Which of 9 crystals of space group R3m has an elastic constant C33 of 504.0 GPa, within 9.0 GPa? We calculate the elastic constant C33 one candidate at a time with PW91 in SIESTA. The table below lists the volume per atom for each candidate, as known from earlier calculations.

```
candidate	volume per atom (Å³)
Mg2SeS	25.5
Hg2SeS	28.9
GaBP2	16.4
ZnGeN2	12.1
MgGeN2	12.6
Cd2SeS	27.9
AlInO3	11.4
TiWCN	10.3
In2SbP	31.7
```

For crystals of space group R3m, earlier results mostly pair a larger volume per atom with a lower elastic constant C33. Candidates are picked with this in mind.

A first run on AlInO3 yields 303.5 GPa.

With the result too low, we turn to TiWCN, which has a smaller volume per atom (10.3 Å³). Result: 506.6 GPa.

Here the search ends, since this is the crystal that was looked for.